**Screening of crystals of three elements by density**

To find which of 11 crystals of three elements has a density of 3.65 g/cm³ within 0.20 g/cm³, calculations with PBE in ABINIT were carried out candidate by candidate.

The candidates are listed below together with their known mean atomic mass.

```
candidate,structure,mean atomic mass (u)
ZrTiN2,P4/mmm,41.8
Nb2SiAs,P6_3/mmc,72.2
Hf3NbB8,P6/mmm,59.6
Si3SnC4,P3m1,31.4
ZrTiSi4,Amm2,41.9
CaV2O6,Fm-3m,26.4
HfGeO4,P-4m2,52.5
Nb6SnSb,Pm-3,99.7
CdSiN2,P-6m2,42.1
Li6TeO6,R-3,20.4
Al5GaN6,P31m,24.1
```

For crystals of three elements, earlier results indicate that the density is mostly higher where the mean atomic mass is higher. This was taken into account when the candidates were chosen.

First, ZrTiSi4 was calculated, yielding a density of 4.46 g/cm³. A crystal with a lower mean atomic mass was needed after this high value, and Si3SnC4, at 31.4 u, was calculated, giving 4.38 g/cm³. This result is too high, so a candidate with a lower mean atomic mass was taken next: CaV2O6, with a mean atomic mass of 26.4 u. It gave 3.81 g/cm³. The calculation for CaV2O6 gave 3.81 g/cm³, which satisfies the target of 3.65 g/cm³, after three runs in total.